Aim of this series: pick out, from 11 crystals that contain nickel, a crystal with a maximum zone-centre phonon frequency without LO shift of 336.1 cm⁻¹ within 10.0 cm⁻¹, calculating one candidate at a time with r2SCAN in VASP. Earlier calculations had given the mean nearest-neighbour distance for every candidate. These values are listed below.

```
candidate             mean nearest-neighbour distance (Å)
Ni4N (Pm-3m)                                       2.0013
AlNi (Pmmn)                                        2.4582
CoNi (P4/mmm)                                      2.4289
Al2Ni (CdI2 type)                                  2.4564
MnInNi2 (Heusler)                                  2.6126
NiAuSn (I4/mmm)                                    2.6804
Ni2Si (antifluorite)                               2.2790
NiSi2 (fluorite)                                   2.3303
Ba2NiMoO6 (Fm-3m)                                  2.1307
NiPt3 (Cu3Au type)                                 2.7258
CoNiTe2 (P-3m1)                                    2.6134
```

Guide for the choice: in earlier results for crystals that contain nickel, those with a larger mean nearest-neighbour distance mostly had a lower maximum zone-centre phonon frequency without LO shift.

Run 1 was on NiPt3. The maximum zone-centre phonon frequency without LO shift came to 204.3 cm⁻¹. The last result was below the target. Next was CoNiTe2, chosen for its smaller mean nearest-neighbour distance of 2.6134 Å, and it gave 204.3 cm⁻¹. Since the value was too low, the next candidate needed a smaller mean nearest-neighbour distance. CoNi, at 2.4289 Å, was run and gave 276.6 cm⁻¹. A straight line through the last two results put the target at a mean nearest-neighbour distance of about 2.2771 Å. Of those left, Ni2Si came nearest (2.2790 Å) and gave 405.1 cm⁻¹. A linear estimate gave a mean nearest-neighbour distance of about 2.3595 Å for the target. Among the remaining crystals, NiSi2 (2.3303 Å) came nearest. It gave 333.0 cm⁻¹. Its result lay within the tolerance, so this was the crystal looked for. The search ended after five runs.